## How the biaxial strain in the (001) plane was adjusted to set the maximum atomic spin moment of Mn2AlAu (Pmmm)

Our goal was a maximum atomic spin moment of 3.51 μB, within 0.01 μB, for Mn2AlAu (Pmmm). The question was which biaxial strain in the (001) plane gave this, and we found out by calculation with r2SCAN in VASP 6.6.1. The structures used here came from an earlier relaxation with PBEsol. We restricted ourselves to -1.5, -0.75, 0, +0.75 and +1.5 %, because no calculations could be carried out at any other setting.

We started at 0 % and got 3.56 μB.

Too high. One run did not tell us the direction, so we made a second one at −1.5 % and got 3.51 μB. This was within the tolerance, so the search stopped here.